This exercise finds the strain along [0001] under uniaxial stress giving YGa2 (P6/mmm) a uniaxial stress of −3.642 GPa, within 0.300 GPa. All runs are LAK calculations in VASP. Only the settings -3, -1.5, +1.5 and +3 % are available for runs.

The first run, at +3 %, gives 3.135 GPa.

The value so far is too high. Since more stretching needs more tensile stress, the next run uses −1.5 %. It gives −1.976 GPa.

A straight line through the last two points hits the target at about −3.0 %. At −3 %, the closest available, we obtain −3.644 GPa.

The value is close enough to the target, so the search ends after three runs.